**Finding the share of Sn replaced by Ge that gives Si3Sn (P3m1) a target density**

Which share of Sn replaced by Ge brings the density of Si3Sn (P3m1) to 3.070 g/cm³, within 0.020 g/cm³? The answer is sought with MACE-MPA-0 in MACE 0.3.16. Calculations are available only at the following settings: 0, 33.3, 66.7 and 100 %.

At 0 %, the result is 3.517 g/cm³. Starting at an extreme setting gave a value above the target. The remaining candidates therefore all lie on one side, and 66.7 % is tried next. The result is 3.246 g/cm³. The direction was right, the step too small. A run at 100 %, further on, gives 3.073 g/cm³. Here the result meets the tolerance, and the search ends.